The target is a density of 5.174 g/cm³ for Zn3HgS4 (Pm). A deviation of up to 0.009 g/cm³ is acceptable. We change the biaxial strain in the (010) plane and calculate with PET-OMAD-S in UPET 0.3.1. Only the following settings can be chosen for a run: 0, +1, +2 and +3 %.

First we try 0 %. We obtain 5.290 g/cm³. The current value is too high. Here the physics helps, since stretching a crystal usually lowers its density. The next setting is therefore +1 %. It gives 5.233 g/cm³. The last two runs define a straight line. That line hits the target near +2.0 %. We run at +2 %, the nearest setting, and obtain 5.175 g/cm³. The result is close enough to the target of 5.174 g/cm³. We can stop the search now.